This page records a search for the share of S replaced by Se at which the lattice parameter a of WS2 (single layer) comes to 3.32 Å, with a tolerance of 0.01 Å. All runs use PBE in CP2K 2026.2. The runs are restricted to 0, 12.5, 62.5, 87.5 and 100 %. No other settings can be used.

At 87.5 %, the first value obtained is 3.30 Å.

This is below the target. With only one point, the direction is not yet clear, so we try 12.5 % next, which gives 3.21 Å.

Since the last step took the result further from the target, we go the other way to 100 %. The result is 3.32 Å.

The result lies within the tolerance, which ends the search after three runs.